Search among crystals of four elements by Debye temperature

Calculations with PET-MAD-S 1.6 in UPET 0.3.1, done for one candidate at a time, are used to find which of 10 crystals of four elements has a Debye temperature of 785.51 K, within 10.00 K. From earlier calculations, the mean nearest-neighbour distance of every candidate is already known, as listed below.

```
candidate           mean nearest-neighbour distance (Å)
ZnSiAsP (R3m)                                    2.3238
TiTaNbC3 (I4mm)                                  2.1832
TiAlIrRu (P4mm)                                  2.6102
Si5Ge3PbC3 (Cm)                                  2.0569
TiTaNb2N4 (R3m)                                  2.1519
Na2TiCrO6 (P4/mmm)                               1.9881
Al2GaAsP2 (I-4m2)                                2.3870
Na2LiSb3S6 (P2/m)                                2.6516
MgSnTeC (R3m)                                    2.3244
Nb2Ge2BiSb (P4mm)                                2.7834
```

Since earlier results for crystals of four elements show a lower Debye temperature mostly where the mean nearest-neighbour distance is larger, the candidates are chosen with this in mind. The first candidate is TiTaNb2N4, with a Debye temperature of 507.47 K. With the value below the target, Na2TiCrO6 is tried next for its smaller mean nearest-neighbour distance of 1.9881 Å. The result is 778.53 K. That is close enough to 785.51 K, so the search stops after two runs.